Which of these 12 crystals that contain oxygen has an electronic permittivity of 2.8, within 0.1? The electronic permittivity is calculated for one candidate at a time with r2SCAN+D4 in the unnamed code. Earlier calculations give the minimum direct gap for each candidate:

| candidate | structure | minimum direct gap (eV) |
|---|---|---|
| MgGaInO4 | Imma | 2.98 |
| MgSiO3 | Cmcm | 6.12 |
| SiO2 | Pa-3 | 5.48 |
| La2O3 | P-3m1 | 4.34 |
| Ca2SiO4 | I4/mmm | 5.72 |
| BiO2 | C2/c | 1.74 |
| BaSrO4 | Cmmm | 3.07 |
| Ca2MgO3 | P-3m1 | 5.23 |
| Li2O | antifluorite | 6.27 |
| SrCa2O3 | Immm | 3.41 |
| LaAlO3 | R-3c | 4.45 |
| Al4CN2O | I-42m | 3.03 |

We can use a trend seen before in crystals that contain oxygen: a larger minimum direct gap mostly comes with a lower electronic permittivity. It points to the next candidate.

We start with SiO2 and get 3.7.

That is too high, so next is a crystal with a larger minimum direct gap. This is Li2O, at 6.27 eV, and it gives 2.7.

This crystal meets the target, and we stop.